The task: find the biaxial strain in the (110) plane at which SrF2 (fluorite) has a volume per atom of 17.019 Å³, to within 0.010 Å³. Each run is a PET-OMat-S calculation in UPET 0.3.1. Keep in mind that runs can be done at -0.5, 0, +0.5 and +1 % and nowhere in between.

The search begins at 0 %, which gives 16.817 Å³. Because stretching a crystal usually gives it more volume, a value that is too low points to +0.5 %. That run gives 16.916 Å³. From the last two runs, a linear estimate puts the target at about +1.02 %. At +1 %, the nearest available setting, the result is 17.015 Å³. This meets the target within the tolerance, and the search ends.